Target: lattice parameter c of 5.070 Å for HfO2 (Pca2_1), within 0.002 Å. Setting to vary: share of Hf replaced by Zr. Calculations with r2SCAN in the unnamed code. The available settings are 0, 25, 50, 75 and 100 %. Nothing in between can be run.

First run at 100 %: 5.098 Å.

The first run used the setting at one end of the range. Its value was too high. Only settings on one side are left, so 75 % is next. It gives 5.089 Å.

A line through the last two points hits the target near 22 %. Closest option is 25 %. Got 5.069 Å.

This meets the target of 5.070 Å. Done after three runs.